Aim: to find which of 13 crystals of space group Cm has a maximum zone-centre phonon frequency without LO shift of 649 cm⁻¹, within 20 cm⁻¹. The maximum zone-centre phonon frequency without LO shift is calculated with PBE in the unnamed code, one candidate at a time.

The table below lists the bulk modulus of each candidate, taken from earlier calculations.

| candidate | bulk modulus (GPa) |
|---|---|
| Ga4SbAs2P | 58 |
| TaNb2Bi3 | 111 |
| In5BN6 | 139 |
| In4As2PN | 61 |
| GaIn2Sb2As | 43 |
| ScAlIn2N4 | 140 |
| Al3InO6 | 159 |
| GaIn2BiSb2 | 36 |
| Al4As2PN | 85 |
| Al4SbAs2P | 65 |
| GaIn2Sb3 | 39 |
| In4SbAs2P | 47 |
| WMoSi2Ge2 | 187 |

Earlier work on crystals of space group Cm shows that a higher bulk modulus is mostly found together with a higher maximum zone-centre phonon frequency without LO shift, and this is used to direct the search.

The search starts with In4SbAs2P, which gives 287 cm⁻¹.

This is too low, so a crystal with a higher bulk modulus is taken next: ScAlIn2N4, with 140 GPa. It gives 630 cm⁻¹.

The result matches the target of 649 cm⁻¹, so this crystal is the one looked for, found after two runs.